Among 11 crystals that contain indium, you look for a minimum direct gap of 1.835 eV, with a tolerance of 0.060 eV. The calculations run one by one in CP2K 2026.2 with LDA. Previous calculations supply the mean nearest-neighbour distance of all candidates, listed below.

| candidate | structure | mean nearest-neighbour distance (Å) |
|---|---|---|
| ZnAlInO4 | R3m | 1.9301 |
| GaIn2P3 | Imm2 | 2.4048 |
| AlIn3Sb4 | P-43m | 2.7117 |
| Sc2AlIn3N6 | P2/m | 2.1821 |
| Ga3In2As3P2 | Imm2 | 2.4329 |
| Y2InN3 | I4/mmm | 2.3421 |
| YAl2InN4 | P-42m | 1.9805 |
| AlIn2As3 | I-4m2 | 2.5322 |
| AlGa2InP4 | Cm | 2.3636 |
| ScIn3N4 | Pm-3m | 2.2933 |
| GaInAsP | Cm | 2.4189 |

Past results for crystals that contain indium guide the search. In these crystals a larger mean nearest-neighbour distance mostly means a smaller minimum direct gap.

1. First you compute ScIn3N4 and get 0.891 eV.
2. The result lies below the target. You move to a smaller mean nearest-neighbour distance and pick ZnAlInO4 (1.9301 Å), which yields 1.857 eV.

The value is close enough to 1.835 eV, so this crystal is the answer.